Pressure as a control parameter for the band gap of ScGaN2 (P3m1)

This section determines the pressure at which the band gap of ScGaN2 (P3m1) equals 2.323 eV to within 0.006 eV, using LDA calculations in CP2K. Runs can be performed at 0, 1.5, 3 and 6 GPa and at no other settings.

The initial run is made at 6 GPa and yields 2.379 eV. The search began at an extreme of the available settings. The value obtained there was too high, which leaves only settings on one side. Of these, 1.5 GPa is taken next and gives 2.290 eV. The straight line through the two most recent results meets the target at roughly 3.2 GPa. At 3 GPa, the nearest setting that can be used, the calculation gives 2.323 eV. This value meets the target of 2.323 eV within the tolerance, and no further run is needed.